Tuning the lattice parameter c of WN2 (P-6m2) by share of N replaced by P

The aim here is a lattice parameter c of 4.7415 Å for WN2 (P-6m2), accurate to 0.0600 Å, and the setting to vary is the share of N replaced by P. All runs use PBEsol in the unnamed code. The calculations are limited to a fixed set of settings, namely 0, 25, 50, 75 and 100 %, and no values in between are available.

The first run, at 100 %, gives 5.1087 Å.

With the first run at one end of the range and its value too high, there is only one direction left to search. 50 % comes next and yields 4.4376 Å.

Treating the last two runs as lying on a straight line, the target falls at about 73 %. At 75 %, the nearest available setting, we find 4.7535 Å.

With this the target of 4.7415 Å is reached within the tolerance, and the search ends after three runs.